**Screening films that contain phosphorus for a given electron affinity**

Among 10 films that contain phosphorus, one with an electron affinity of 4.92 eV, within 0.06 eV, is sought. Calculations use LDA in GPAW, for one candidate at a time. All structures were first relaxed with PBEsol. The calculations here used those structures.

The band gap of each candidate is known from earlier calculations. The values are listed below.

<table>
<tr><th>candidate</th><th>crystal structure</th><th>film</th><th>band gap (eV)</th></tr>
<tr><td>BeGeAsP(11-20)</td><td>R3m</td><td>7.5 Å</td><td>0.28</td></tr>
<tr><td>AlGaPN(11-20)</td><td>P3m1</td><td>3.5 Å</td><td>2.47</td></tr>
<tr><td>Al2GaP3(010)</td><td>Imm2</td><td>17.4 Å</td><td>1.08</td></tr>
<tr><td>B4PN3(11-20)</td><td>P3m1</td><td>4.0 Å</td><td>0.15</td></tr>
<tr><td>BaSrPI(11-20)</td><td>R3m</td><td>9.2 Å</td><td>1.18</td></tr>
<tr><td>Al3AsP2(11-20)</td><td>P3m1</td><td>7.8 Å</td><td>1.18</td></tr>
<tr><td>Be5Sn5As4P6(110)</td><td>–</td><td>10 Å, As at the surface</td><td>0.20</td></tr>
<tr><td>GaInP2(11-20)</td><td>R3m</td><td>4.0 Å</td><td>0.56</td></tr>
<tr><td>GaP(11-20)</td><td>wurtzite</td><td>7.7 Å</td><td>1.70</td></tr>
<tr><td>AlGa2As2P(010)</td><td>Imm2</td><td>11.9 Å</td><td>0.92</td></tr>
</table>

Among films that contain phosphorus, earlier results link a larger band gap to a smaller electron affinity in most cases. This guides the search.

The search begins with B4PN3(11-20), which gives an electron affinity of 5.05 eV. This lies above the target. We therefore try BeGeAsP(11-20), whose band gap is larger, at 0.28 eV. Its result is 4.90 eV. This crystal meets the target of 4.92 eV. No more candidates need testing.